This section traces a search for the biaxial strain in the (0001) plane at which the mean nearest-neighbour distance of SiGe3O8 (R-3) equals 1.846 Å, within 0.003 Å, based on PBEsol calculations performed in GPAW. Calculations are available only at the following settings: -1.2, 0, +1.2 and +2.4 %.

The first run, at 0 %, gives 1.853 Å. The current value is too high, and the physics offers a clear guide here: stretching a crystal usually moves its atoms apart. Following this, the search turns to −1.2 %, where the value is 1.836 Å. It is not possible to reach 1.846 Å within the tolerance with the available settings. The two neighbouring settings −1.2 % and 0 % give results on either side of it, the closer being 0 % at 1.853 Å. Taking a straight line between them, the target would correspond to about −0.5 %.